### Screening crystals that contain tin for minimum direct gap

Given 12 crystals that contain tin, we look for one whose minimum direct gap equals 1.280 eV within 0.100 eV, calculating candidates one by one with PBEsol in VASP 6.6.1. Earlier calculations give the following values of formation energy for the candidates.

| candidate | formation energy (eV/atom) |
|---|---|
| SrSn2PbO6 (P4/mmm) | -1.88 |
| TaAlSn2O6 (P4/mmm) | -2.24 |
| ZnSnO2 (Pm) | -1.21 |
| GeSnSeS (R3m) | -0.34 |
| SrZr2SnO6 (P4/mmm) | -2.89 |
| Si2SnO6 (C2) | -2.37 |
| Li8SnO6 (R-3) | -1.95 |
| Si2Sn (I-4m2) | 0.14 |
| Ge4SnC (P2_1) | 0.29 |
| GeSn2Te2S (P3m1) | -0.25 |
| Ge3SnTe4 (Pm) | -0.13 |
| MgSnO3 (Pnma) | -2.14 |

Among crystals that contain tin, a higher formation energy mostly goes with a smaller minimum direct gap, according to earlier results. The search uses this rule.

A first calculation, for Ge4SnC, yields a minimum direct gap of 0.473 eV. The result is below target, so a lower formation energy is called for. GeSnSeS has -0.34 eV/atom and comes out at 0.162 eV. This departs from the rule of thumb, since the result for GeSnSeS moved away from the target. The formation energy is not all that counts. The search continues. Being below the target, the result points to a lower formation energy. For SrSn2PbO6 (formation energy -1.88 eV/atom), the calculation gave 2.274 eV. A straight line through the last two results puts the target at a formation energy of about -1.16 eV/atom. Of the remaining candidates, ZnSnO2 comes nearest (-1.21 eV/atom). It gives 1.289 eV. This is the required crystal. The search took four runs.